Target: a density of states at the Fermi level of 0.173 states/eV per atom, within 0.020 states/eV per atom. The candidates are 12 crystals that contain gallium. We run PBE calculations in VASP, one crystal after another. Earlier calculations cover the mean nearest-neighbour distance of each candidate. The values are collected in this table.

```
candidate    structure  mean nearest-neighbour distance (Å)
GaInCuAgO4        P3m1                               2.0144
GaInCu2Pd2       P-6m2                               2.5811
Ti4Al3Ga          Pmmm                               2.8149
GaInCo2Cu2       P-6m2                               2.4518
GaN            WC type                               2.1846
AlGaCo2         P4/mmm                               2.4807
GaNi2Cu2Ag3       Pmmm                               2.6208
GaGeBiSe4        I-4m2                               2.7412
AlGaSbN           Pmm2                               2.1595
AlGaPN            Pmm2                               2.0838
AlGaAsN           Pmm2                               2.1151
Al2GaNi2Pt        Cmmm                               2.5216
```

The choice is guided by earlier results for crystals that contain gallium. They show that a larger mean nearest-neighbour distance mostly comes with a higher density of states at the Fermi level. For AlGaSbN, the first candidate, we get 0.337 states/eV per atom. Too high. We move to a smaller mean nearest-neighbour distance and try GaInCuAgO4 (2.0144 Å). The result is 0.046 states/eV per atom. The last two results suggest, by a straight line, a mean nearest-neighbour distance of about 2.0777 Å. Among those left, AlGaPN is nearest with 2.0838 Å. It yields 0.026 states/eV per atom. AlGaPN went the wrong way. The mean nearest-neighbour distance alone does not decide the outcome. Since the value is too low, we look for a larger mean nearest-neighbour distance. AlGaAsN has 2.1151 Å. It gives 0.181 states/eV per atom. AlGaAsN meets the target with 0.181 states/eV per atom. The search took four runs.